**Finding a crystal with a set ionisation energy among films that contain sulfur**

Out of 11 films that contain sulfur, we wanted the one whose ionisation energy is 3.3 eV, give or take 0.1 eV. Each candidate was calculated in turn with r2SCAN, using VASP. Here is the mean nearest-neighbour distance of each candidate, taken from earlier calculations:

| candidate | crystal structure | film | mean nearest-neighbour distance (Å) |
|---|---|---|---|
| Cs2S3(100) | Cmc2_1 | 11.4 Å | 2.62 |
| SnPb4S5(010) | Immm | 8.7 Å | 2.86 |
| BeS(10-10) | wurtzite | 17.7 Å | 2.07 |
| MgPbS2(010) | Pmmn | 11.4 Å | 2.61 |
| CdHgTeS(11-20) | P3m1 | 8.7 Å | 2.57 |
| K2S(111) | antifluorite | 17.2 Å | 3.20 |
| Ga2GeS(110) | I-42d | 7.9 Å | 2.39 |
| ZrSeS(110) | Imma | 10.7 Å | 2.52 |
| Ag2SO4(010) | Fddd | 14.2 Å | 1.73 |
| Zn2BeSeS2(11-20) | P3m1 | 5.6 Å | 2.20 |
| Ag3PS4(100) | Pmn2_1 | 11.3 Å | 2.21 |

Earlier results for films that contain sulfur show that those with a larger mean nearest-neighbour distance mostly have a lower ionisation energy. That gives a sensible way to choose which candidate to try.

For the first run I took Ag3PS4(100), and the result is 5.8 eV. Too high, so the next choice is a crystal whose mean nearest-neighbour distance is larger. That is K2S(111), at 3.20 Å, and it comes out at 3.3 eV. That is close enough to 3.3 eV, so the search stops with this crystal.